### Strain normal to the plane of VAlSe4 (I-4) as a function of biaxial strain in the (001) plane

The question is at which biaxial strain in the (001) plane the strain normal to the plane of VAlSe4 (I-4) comes to 0.875 % to within 0.200 %. It is answered by calculations with PBEsol in GPAW. The protocol allows calculations at -2.4, -1.2, +1.2 and +2.4 % and at no intermediate or further settings.

Starting at +1.2 %, the calculation yields -0.948 %. At this stage the result is too low, and a crystal that is stretched in a plane usually gets thinner across it. Setting -1.2 % is therefore run next. It gives 0.936 %. With this result inside the tolerance, the search is concluded. Interpolation between runs: exactly 0.875 % at about -1.12 %.